**Target maximum zone-centre phonon frequency without LO shift search in crystals of space group Cm**

Among 13 crystals of space group Cm, we look for a maximum zone-centre phonon frequency without LO shift of 261 cm⁻¹, to within 20 cm⁻¹, running PET-OMAD-S in UPET for one candidate after another.

From earlier calculations, each candidate has a known mean nearest-neighbour distance:

| candidate | mean nearest-neighbour distance (Å) |
|---|---|
| Ge11Sn3 | 2.49 |
| Zn2CdSe2S | 2.40 |
| Zn4SnTe4Se | 2.62 |
| Mg3Cd5Te8 | 2.80 |
| Al5As3P2 | 2.40 |
| Sn4Se3S5 | 2.61 |
| Si3Ge7C2 | 2.19 |
| PtW2Si3 | 2.57 |
| Y2GaN3 | 2.10 |
| Si6SnC3 | 1.93 |
| Ti2Nb2MoN5 | 2.11 |
| Nb2As3P | 2.57 |
| Zn2Cd3HgSe6 | 2.52 |

The choice is guided by earlier results for crystals of space group Cm: where the mean nearest-neighbour distance is larger, the maximum zone-centre phonon frequency without LO shift is mostly lower.

1. First up: Al5As3P2, with a maximum zone-centre phonon frequency without LO shift of 420 cm⁻¹.
2. That is too high, so a crystal with a larger mean nearest-neighbour distance is next: PtW2Si3, whose mean nearest-neighbour distance is 2.57 Å. It gives 407 cm⁻¹.
3. With the value too high, Mg3Cd5Te8 is tried next for its larger mean nearest-neighbour distance of 2.80 Å. Result: 258 cm⁻¹.

That matches the target of 261 cm⁻¹, so this is the crystal the search was looking for. Total: three runs.